# Matching a required electron affinity within a set of films that contain oxygen

Here is a search problem. Which of these 13 films that contain oxygen has an electron affinity of 5.568 eV to within 0.100 eV? We answer it with SIESTA 5.4.2 at the LDA level, one candidate after another. Keep in mind that the geometries come from an earlier relaxation with r2SCAN.

We start from the band gap of the candidates, which earlier calculations provide:

| candidate | crystal structure | film | band gap (eV) |
|---|---|---|---|
| InGaZnO4(11-20) | R3m | 8.2 Å | 1.46 |
| Ge2N2O(110) | Cmc2_1 | 19.7 Å | 2.14 |
| ScInCu2O4(11-20) | P-3m1 | 4.9 Å | 0.57 |
| KNa2AsO4(100) | I-42m | 8.6 Å | 3.11 |
| Au2O3(010) | Fdd2 | 6.4 Å | 0.15 |
| Sr2Ca2BiSbO(100) | I4mm | 4.8 Å | 1.07 |
| MgZn2Cd3O6(10-10) | P31m | 15.2 Å | 0.74 |
| IrO2(110) | I4_1/amd | 5.5 Å | 0.16 |
| ScInO3(11-20) | R3m | 5.1 Å | 1.86 |
| Zn2SiO4(010) | Pbam | 14.0 Å | 2.25 |
| GeO2(101) | rutile | 7.3 Å | 1.79 |
| MgSc2GeO6(010) | P2_1/c | 10.6 Å | 3.04 |
| KTcO4(001) | I4_1/a | 9.4 Å | 3.41 |

Earlier results for films that contain oxygen show that those with a larger band gap mostly have a smaller electron affinity. We use this to guide the choice.

1. We start with InGaZnO4(11-20), which gives 4.915 eV.
2. Being below the target, the result points to a smaller band gap. For MgZn2Cd3O6(10-10) (band gap 0.74 eV), the calculation gave 5.010 eV.
3. Since the result is too low, IrO2(110) comes next. Its band gap of 0.16 eV is smaller. The calculation gives 5.654 eV.

That matches the target of 5.568 eV, so the search ends with this crystal.